Screening of crystals of space group Cmcm for lattice parameter c

Which of 8 crystals of space group Cmcm has a lattice parameter c of 4.18 Å, within 0.02 Å? The lattice parameter c is calculated for one candidate at a time with SOGGA in VASP. The table lists the known mean atomic mass of every candidate.

| candidate | mean atomic mass (u) |
|---|---|
| TiSi | 38 |
| ZrSn2 | 110 |
| ZrGe2 | 79 |
| HfSi | 103 |
| ZrPb2 | 169 |
| NbSi | 60 |
| ZrGa2 | 77 |
| ZrSi | 60 |

The choice is guided by earlier results for crystals of space group Cmcm, in which the lattice parameter c is mostly larger where the mean atomic mass is higher. Starting with ZrGa2, the result is 3.77 Å. Since the value is too low, ZrSn2 follows, with its higher mean atomic mass of 110 u. The result is 4.19 Å. This crystal meets the criterion, and the search concludes after two runs.